**Progress report: share of Zr replaced by Hf and the lattice parameter a of ZrN (rock salt)**

The aim of this search is the share of Zr replaced by Hf that brings the lattice parameter a of ZrN (rock salt) to 4.5554 Å within 0.0040 Å. All runs use MS2 in VASP. My runs are restricted to 0, 25, 50, 75 and 100 %.

I started at 75 %, which gives 4.5146 Å. This is too low. One run does not tell me which direction to go, so I made a second run at 50 %, which gives 4.5346 Å.

Fitting a line to the last two runs puts the target at about 24 %, so I went to 25 % as the nearest setting. It gives 4.5546 Å. This is within the tolerance, so I stopped the search after three runs.